A wanted minimum direct gap for W3MoTeSe7 (P3m1) by adjusting the strain along [1-100] under uniaxial stress

Sought: the strain along [1-100] under uniaxial stress that brings the minimum direct gap of W3MoTeSe7 (P3m1) to 0.92 eV, within 0.01 eV. Each run uses LDA in SIESTA. The structures used here had earlier been relaxed with rev-vdW-DF2. The available settings are 0, +1, +2 and +3 %. No other setting can be run.

First, 0 %: the run gives 0.96 eV.

The first run used the setting at one end of the range, and its result was too high. Only settings on one side remain, so the next run used +2 %, which gave 0.87 eV.

The last two runs, joined by a straight line, point to about +0.9 %. At +1 %, the nearest available setting, the result is 0.92 eV.

Since the result is within the tolerance, the search ends.